A crystal with a chosen minimum direct gap among crystals that contain indium

Among 11 crystals that contain indium, one with a minimum direct gap of 2.353 eV is sought. The tolerance is 0.100 eV. Candidates are calculated one after the other with r2SCAN+rVV10 in VASP 6.6.1. The crystal structures were relaxed beforehand with PBEsol. The table below gives the known mean atomic mass of each candidate.

| candidate | structure | mean atomic mass (u) |
|---|---|---|
| Al4GaIn3O12 | R3 | 35.7 |
| AlGaInSb3 | P3m1 | 96.1 |
| AlGaInN3 | Cmc2_1 | 42.3 |
| Al4GaInN6 | P3m1 | 31.4 |
| YAl2InN4 | P-42m | 39.2 |
| YGaIn2N4 | I4/mmm | 55.5 |
| ZnIn4CdO8 | F-43m | 54.6 |
| ScInO3 | R3c | 41.6 |
| Ca3In2As4 | Pnnm | 72.2 |
| In2AsP | R3m | 83.9 |
| InCuO2 | P6_3/mmc | 52.6 |

Among crystals that contain indium, a higher mean atomic mass mostly goes with a smaller minimum direct gap. Earlier results show this. The choice of candidate follows from it. Al4GaIn3O12 is calculated first. Its minimum direct gap is 3.413 eV. That is too high. The next candidate has a higher mean atomic mass. It is YGaIn2N4, with a mean atomic mass of 55.5 u. It gives 1.000 eV. Linear estimate: the target lies at a mean atomic mass of about 44.4 u. Among those left, AlGaInN3 is closest, with 42.3 u. It gives 1.814 eV. The value falls short. A lower mean atomic mass should help. YAl2InN4 has 39.2 u and gives 2.327 eV. This is the crystal sought. The search is complete.